## A search among crystals of three elements for a crystal with a given minimum direct gap

Among 14 crystals of three elements, we seek one whose minimum direct gap equals 9.104 eV within 0.300 eV, evaluating the candidates one after another with HSE06@PBE in GPAW. The crystal structures used here had been relaxed beforehand with a different method, PBEsol. Each candidate's mean atomic mass, already known, appears in the table below.

```
candidate  structure  mean atomic mass (u)
LaAgF4          R-3m                  53.8
RbAgO         I4/mmm                  69.8
LaSO            Cmce                  62.3
NaGaSe2       I4/mcm                  62.7
BaSr3F8         C2/m                  46.0
Cd2SeS            Pm                  84.0
K2MgF4        I4/mmm                  25.5
Cd4HgS5           Cm                  81.1
Al3GaSb4          Cm                  79.7
Li2PdBr4      P4/mmm                  62.8
AlB2As3        I-4m2                  45.6
NaTaO3           R-3                  50.4
MgZn2Te3      P6_3mc                  89.6
BaLi2S2        P-3m1                  43.1
```

The choice of candidates was guided by earlier results for crystals of three elements, in which a higher mean atomic mass mostly came with a smaller minimum direct gap.

1. The first candidate is NaGaSe2, whose minimum direct gap comes out as 2.578 eV.
2. The result is below the target, so K2MgF4, with a lower mean atomic mass of 25.5 u, is calculated next and gives 9.045 eV.

Since this result lies within the tolerance, the crystal is the one sought, and no further candidates were needed.